### The biaxial strain in the (001) plane that gives Ba3HfSn2O9 (P4/mmm) a chosen mean nearest-neighbour distance

The search varies the biaxial strain in the (001) plane until the mean nearest-neighbour distance of Ba3HfSn2O9 (P4/mmm) matches 2.257 Å within 0.002 Å, using optB88-vdW in CP2K 2026.2. Only the settings -3, -2, -1 and 0 % are available for this search.

At 0 %, the first calculation gives 2.268 Å.

The value so far is too high. Since stretching a crystal usually moves its atoms apart, the search moves to -2 %, which gives 2.240 Å.

A straight line through the last two runs reaches the target at about -0.8 %. The nearest available setting is -1 %, and it gives 2.256 Å.

The value falls within the tolerance of the target, which ends the search.